The task is to pick from 13 crystals of space group C2/m that contain oxygen the one whose bulk modulus is 167 GPa, to within 4 GPa. Each candidate in turn is calculated with MACE-MPA-0, using MACE 0.3.16. From earlier calculations, the candidates have these formation energies:

```json
[
  {"candidate": "TiO2", "formation energy (eV/atom)": -3.2141},
  {"candidate": "Zr3GeO8", "formation energy (eV/atom)": -3.0122},
  {"candidate": "YTaO4", "formation energy (eV/atom)": -3.3744},
  {"candidate": "Mg4SiSnO8", "formation energy (eV/atom)": -2.5927},
  {"candidate": "Ru3PbO8", "formation energy (eV/atom)": -1.1013},
  {"candidate": "LiAg3Rh2O6", "formation energy (eV/atom)": -0.8292},
  {"candidate": "Mg3ZnCd2O6", "formation energy (eV/atom)": -1.9857},
  {"candidate": "HfSiGe2O8", "formation energy (eV/atom)": -2.4465},
  {"candidate": "TiRuSb2O6", "formation energy (eV/atom)": -1.4989},
  {"candidate": "LaY5Ta2O14", "formation energy (eV/atom)": -3.5558},
  {"candidate": "Cu2SeO5", "formation energy (eV/atom)": -0.7123},
  {"candidate": "LiGaSiO4", "formation energy (eV/atom)": -2.3937},
  {"candidate": "Lu2AlGaO6", "formation energy (eV/atom)": -3.0916}
]
```

For crystals of space group C2/m that contain oxygen, earlier results show that a higher formation energy mostly goes with a lower bulk modulus. This guides the choice. HfSiGe2O8 is tried first. Its bulk modulus is 216 GPa. The value is too high. Next comes Ru3PbO8, whose formation energy is higher, at -1.1013 eV/atom. It gives 166 GPa. This crystal fits. No further candidate is needed.